Which of 11 crystals of three elements has a minimum direct gap of 3.296 eV, within 0.100 eV? The minimum direct gap is calculated with HSEsol in VASP, one candidate at a time. Before these calculations, all structures had been relaxed with PBEsol.

Known values of mean atomic mass for the candidates:

```json
[
  {"candidate": "Ga3AlN4 (Cm)", "mean atomic mass (u)": 37},
  {"candidate": "YTaO4 (P2/c)", "mean atomic mass (u)": 56},
  {"candidate": "GaIn3N4 (Cm)", "mean atomic mass (u)": 59},
  {"candidate": "HgPbSe2 (P3m1)", "mean atomic mass (u)": 141},
  {"candidate": "NaBiS2 (R-3m)", "mean atomic mass (u)": 74},
  {"candidate": "LiCuO2 (C2/m)", "mean atomic mass (u)": 26},
  {"candidate": "Rb2Pd3S4 (Fmmm)", "mean atomic mass (u)": 69},
  {"candidate": "LaNbO4 (P-4m2)", "mean atomic mass (u)": 49},
  {"candidate": "Mg2Pt3O8 (R-3m)", "mean atomic mass (u)": 59},
  {"candidate": "GaIn2N3 (Immm)", "mean atomic mass (u)": 57},
  {"candidate": "CdHg2Te3 (P3m1)", "mean atomic mass (u)": 149}
]
```

Among crystals of three elements, a higher mean atomic mass mostly goes with lower values of minimum direct gap, according to earlier results. The search uses this.

The search starts with Ga3AlN4: 3.727 eV. This is above the target. A candidate with a higher mean atomic mass should help, and LaNbO4 has one, at 49 u. Its result is 3.358 eV. Being close enough to 3.296 eV, this crystal ends the search.